Calculations with PBEsol in VASP were used to find the share of Se replaced by S at which the lattice parameter c of Zn2Hg4Te3Se3 (Pm) is 10.721 Å, within 0.009 Å. Only 0, 33.3, 66.7 and 100 % can be run, and nothing in between.

A first run at 100 % yields 10.544 Å. Too low at the extreme setting means the remaining settings are all on one side. The next run uses 33.3 % and returns 10.636 Å. Not far enough yet, so further along at 0 %. Result: 10.718 Å. The target was 10.721 Å, and this result is within the tolerance, which ends the search.